## Matching a target shear modulus within crystals of four elements

The aim is to find, among 10 crystals of four elements, a crystal with a shear modulus of 19 GPa, to within 2 GPa. Each candidate is calculated in turn with PET-OMat-S in UPET 0.3.1.

For each candidate, the volume per atom is already known from earlier calculations:

| candidate | volume per atom (Å³) |
|---|---|
| AlHgSbS (R3m) | 28.73 |
| Al8Co3Ni4Rh (P4/mmm) | 12.09 |
| HfTi2TaN4 (P2/m) | 10.45 |
| YCd4PO4 (P4/mmm) | 17.00 |
| LiSnTeSe (R3m) | 25.39 |
| LiAg3Pt2H4 (C2) | 11.75 |
| MgBe3SeS3 (R3m) | 17.13 |
| Ta2MnCrW2 (C2/m) | 15.54 |
| GaIn2SbN2 (Imm2) | 19.51 |
| Li2Cr3SeO8 (R-3m) | 10.82 |

Among crystals of four elements, a larger volume per atom has mostly gone with a lower shear modulus in earlier results. This guides which candidate I try next.

Starting with Al8Co3Ni4Rh, I obtain 70 GPa.

The result is above the target. Next is GaIn2SbN2, whose volume per atom is larger at 19.51 Å³. It gives 35 GPa.

That is too high, so I turn to a crystal with a larger volume per atom: LiSnTeSe, at 25.39 Å³. It gives 19 GPa.

This is the crystal I was looking for, so the search ends here.